Volume per atom of IrRuO4 (Cmmm) as a function of biaxial strain in the (100) plane

At which biaxial strain in the (100) plane does the volume per atom of IrRuO4 (Cmmm) come to 10.924 Å³, within 0.010 Å³? Calculations with MACE-MPA-0 in MACE give the answer. Calculations are available only at the following settings: -2.25, -1.5, -0.75 and 0 %.

The first run, at 0 %, gives 11.020 Å³. We know that stretching a crystal usually gives it more volume. With the value too high, the next run uses -0.75 % and gives 10.920 Å³. With this result the target of 10.924 Å³ is met, and the search ends. Interpolation between the runs places an exact 10.924 Å³ at about -0.720 %.